Among 12 crystals of space group R3m, we seek one with a maximum zone-centre phonon frequency without LO shift of 338.8 cm⁻¹ within 20.0 cm⁻¹. The maximum zone-centre phonon frequency without LO shift is calculated for one candidate at a time with PET-OMAD-S in UPET.

The bulk modulus of each candidate, known from earlier calculations, is listed below.

```
candidate    bulk modulus (GPa)
Si6SnPb                      68
Zn3CdSe3S                    62
AlGa3InN5                   169
Hf3Ta2Nb2N7                 276
In3Au2Sb                     71
Ge7Sn3                       53
Ga8SbP5N2                    84
Cd5Te2Se2S                   47
ZnHgTeSe                     47
Ga2In3Sb4As                  45
Ti3VC2N2                    262
InBSb2                       56
```

The choice of the next candidate is informed by earlier results for crystals of space group R3m, in which the maximum zone-centre phonon frequency without LO shift tends to be higher where the bulk modulus is higher.

1. The initial candidate, In3Au2Sb, returns a maximum zone-centre phonon frequency without LO shift of 128.9 cm⁻¹.
2. The result being too low, the search proceeds to AlGa3InN5, whose bulk modulus of 169 GPa is higher. It returns 757.1 cm⁻¹.
3. A linear estimate places the target at a bulk modulus of about 104 GPa. Among the candidates still available, Ga8SbP5N2 (84 GPa) lies nearest and returns 595.2 cm⁻¹.

The search ends without a crystal meeting the target of 338.8 cm⁻¹. Given the computed values and the selection rule, a suitable crystal should have a bulk modulus in the range 71 GPa to 84 GPa, yet no untried candidate lies in that range. The nearest value, 128.9 cm⁻¹, was obtained for In3Au2Sb.